Candidate search for a given band gap among crystals of three elements

Among 10 crystals of three elements, one with a band gap of 5.400 eV ± 0.200 eV is sought. Each candidate is calculated in turn, using mBJ in VASP. The calculations use structures relaxed earlier with r2SCAN. Candidates and their known mean atomic mass:

| candidate | structure | mean atomic mass (u) |
|---|---|---|
| SiSn3O8 | Immm | 42.68 |
| SrSnO3 | cubic perovskite | 50.87 |
| Ca3WO6 | Fm-3m | 40.01 |
| InBO3 | R-3c | 34.73 |
| Ge3Se4O2 | P1 | 62.86 |
| CsSnI3 | cubic perovskite | 126.46 |
| ZnBeS2 | I-42d | 34.63 |
| ScAlO3 | R3m | 23.99 |
| MgCd2O3 | P3m1 | 49.52 |
| VCu3O4 | I-42m | 38.20 |

Guide for the choice: in earlier results on crystals of three elements, those with a higher mean atomic mass mostly had a smaller band gap.

First candidate: InBO3. Its band gap is 4.939 eV.

That is too low. Next comes a crystal with a lower mean atomic mass: ScAlO3, at 23.99 u. It gives 5.405 eV.

With a target of 5.400 eV, this crystal meets the criterion, and no further crystals are needed.